**Finding the biaxial strain in the (001) plane that gives WP2 (Cmc2_1) the wanted strain normal to the plane**

At which biaxial strain in the (001) plane does the strain normal to the plane of WP2 (Cmc2_1) come to -0.659 %, within 0.100 %? Calculations with r2SCAN+SOC in the unnamed code answer this. For this exercise, the available settings are limited to -2, -1, +1 and +2 %.

We start at +2 % and obtain -1.254 %.

So far the result is too low, and it is known that a crystal that is stretched in a plane usually gets thinner across it. The search therefore continues with +1 % and obtains -0.642 %.

The target of -0.659 % is now met within the tolerance, and the search is complete.